# Searching nitrogen-doped crystals for a chosen substitution energy

Using SevenNet-l3i5+D3(BJ) in SevenNet, we calculate the substitution energy of 12 nitrogen-doped crystals one at a time until one reaches 5.20 eV, within 0.06 eV.

We already know the change in volume per atom of each candidate from previous calculations. The values are as follows.

| candidate | crystal structure | defect | change in volume (%) |
|---|---|---|---|
| Y2CS | R-3m | N-doped, cell of 28 atoms | -0.67 |
| LiInO2 | R-3m | N-doped, cell of 28 atoms | 0.82 |
| TiSi3O8 | Immm | N-doped, cell of 36 atoms | 1.24 |
| YClO | P4/nmm | N-doped, cell of 24 atoms | 0.85 |
| SiSn3O8 | Cmmm | N-doped, cell of 24 atoms | 0.96 |
| ScIn2Cu3O6 | C2/m | N-doped, cell of 36 atoms | 0.37 |
| NaNbO3 | R3c | N-doped, cell of 30 atoms | 0.82 |
| Y2SiGeO7 | Cm | N-doped, cell of 33 atoms | 0.78 |
| MgZnGe2O6 | R3 | N-doped, cell of 40 atoms | 0.66 |
| Ta2O5 | C2/m | N-doped, cell of 28 atoms | 2.21 |
| ScAlCu2O4 | P-3m1 | N-doped, cell of 32 atoms | 0.58 |
| MgZn3O4 | R-3m | N-doped, cell of 32 atoms | -0.50 |

Earlier results for nitrogen-doped crystals show that those with a larger change in volume per atom mostly have a higher substitution energy. We use this to guide the choice.

For N-doped MgZnGe2O6, our first candidate, the substitution energy is 4.67 eV. That is too low, so we turn to a crystal with a larger change in volume per atom: N-doped YClO, with 0.85 %. It gives 5.17 eV. That value matches the target, 5.20 eV, and the search ends after two runs.